We wanted to find the biaxial strain in the (11-20) plane at which Mg2GeSnO6 (R3) had a minimum direct gap of 4.042 eV, give or take 0.030 eV. For that we ran HSE06@PBE in GPAW. All the crystal structures had been relaxed beforehand with PBE, and those were the structures the calculations used. Only the settings -2, -1, 0, +1 and +2 % are admissible for the calculations.

Our first try was at +2 %, which came out at 3.578 eV. That first run, at the outermost setting, gave a value that was too low. Nothing lay past it, so we went the other way to +1 %, and the result was 3.768 eV. A straight line through the last two runs reached the target at about −0.4 %. The nearest setting available was 0 %, and it gave 3.933 eV. The linear estimate from the last two runs put the target at about −0.7 %, so we went to −1 %, the nearest available setting. That gave 4.034 eV. So we had hit the target within the tolerance and stopped.